For Li2O (antifluorite), we vary the biaxial strain in the (111) plane and calculate the strain normal to the plane with rigid-ion Morse in LAMMPS until it meets 1.09 %, within 0.20 %. For this question, the workflow performs runs at -2, -1, +1 and +2 % and at no intermediate setting.

A first run at -2 % returns 1.53 %. The value so far is too high. Since a crystal that is stretched in a plane usually gets thinner across it, the search moves to +1 %, which gives -0.73 %. A linear estimate from the last two runs puts the target near -1.4 %. We run at -1 %, the closest available setting, and obtain 0.76 %. The search ends without a match. -2 % and -1 % are adjacent settings whose results enclose the target of 1.09 %, but neither lies within the tolerance. The best result comes from -1 %, which gives 0.76 %. Interpolating linearly, the target corresponds to about -1.4 %.

For reference, the following table lists the runs described above in chronological order.

| strain (%) | normal strain (%) |
|---|---|
| -2 | 1.53 |
| 1 | -0.73 |
| -1 | 0.76 |